Using GLLB-SC in GPAW 26.7.0, we look for the thickness of a hydrogen-capped film with (0001) faces at which the minimum direct gap of C (P6_3/mmc) equals 6.01 eV to within 0.03 eV. We took the structures as relaxed with r2SCAN and did not relax them again. Only the settings 4.1, 8.3, 12.4 and 16.5 Å can be computed, and the search is restricted to these values.

At 4.1 Å, the first calculation gives 6.43 eV. Because the first run already sat at the end of the range and came out too high, every remaining setting lies on one side of it. We therefore continued with 8.3 Å and obtained 6.01 eV. With this result inside the tolerance, the search is complete. It took two runs in total.